### Finding the biaxial strain in the (0001) plane at which ZnSiN2 (P3m1) reaches a target mean nearest-neighbour distance

At which biaxial strain in the (0001) plane does the mean nearest-neighbour distance of ZnSiN2 (P3m1) reach 1.789 Å, within 0.001 Å? We answer this with PBE+D3(BJ) calculations in CP2K. The available settings are -2, -1, 0, +1 and +2 %. Runs at any other setting are not possible.

The first run, at 0 %, gives 1.782 Å.

The last run gives a value that is too low. The next setting follows from the fact that stretching a crystal usually moves its atoms apart. It is +2 %, and it gives 1.796 Å.

We draw a straight line through the last two results. It meets the target near +1.0 %. We run at +1 %, the closest setting, and get 1.789 Å.

The result lies within the tolerance of the target value. We stop.